To identify which of 11 crystals that contain antimony had a mean nearest-neighbour distance of 2.9116 Å within 0.0400 Å, the candidates were calculated individually with rev-vdW-DF2 in VASP.

For all candidates, the mean atomic mass was available beforehand. The values are listed below.

| candidate | mean atomic mass (u) |
|---|---|
| GaBSb2 (Aem2) | 81.0 |
| Sb2Te3 (R-3m) | 125.3 |
| B3SbN2 (C2/m) | 30.4 |
| GeBi2Sb2Se7 (P3m1) | 107.2 |
| VSn2SbO6 (Amm2) | 50.6 |
| InSbS (Pm) | 89.5 |
| Mn2Sb2Te5 (P-3m1) | 110.2 |
| AgSn2SbBr8 (P4mm) | 92.2 |
| Ge2Sb4Te5Se3 (R3m) | 107.7 |
| GaSbTe2Se (R3m) | 105.1 |
| SnPb2Sb2Te6 (R3m) | 140.2 |

For crystals that contain antimony, previous results indicated that the mean atomic mass and the mean nearest-neighbour distance mostly rose together, those with a higher mean atomic mass having a larger mean nearest-neighbour distance. This informed the selection.

The first candidate was GeBi2Sb2Se7, whose mean nearest-neighbour distance came out as 2.8585 Å. To raise the result, a candidate with a higher mean atomic mass was selected, namely Mn2Sb2Te5 (110.2 u). It gave 2.9284 Å. The target was met by Mn2Sb2Te5, with a value of 2.9284 Å, after two runs.